We have 8 crystals that contain copper. We want one with a band gap of 0.91 eV, give or take 0.05 eV. Each candidate is calculated separately with B3LYP in PySCF. One point on the geometry. The structures come from an earlier relaxation with PBEsol. Each candidate comes with a known mean atomic mass. The table shows these values.

```
candidate     structure  mean atomic mass (u)
CuCl           wurtzite                 49.50
CuCl        zinc blende                 49.50
CuBr        zinc blende                 71.72
AlCuTe2            P3m1                 86.43
ZnCu2GeSe4        I-42m                 72.62
Cu3AgO2            R-3m                 55.08
ScCuS2             P3m1                 43.16
ZnCu2GeS4         I-42m                 49.17
```

We can lean on earlier results for crystals that contain copper. In those, the band gap is mostly smaller where the mean atomic mass is higher. So we pick candidates with that in mind. The first candidate is ScCuS2. Its band gap comes out at 2.12 eV. Too high. We move to CuBr, whose mean atomic mass is higher at 71.72 u. That gives 1.88 eV. The result is too high, so the next mean atomic mass should be higher. AlCuTe2 has 86.43 u. It gives 0.29 eV. Below target. We go to ZnCu2GeSe4, with its lower mean atomic mass of 72.62 u, and get 0.94 eV. That result falls inside the tolerance. The search ends here with this crystal, after four runs.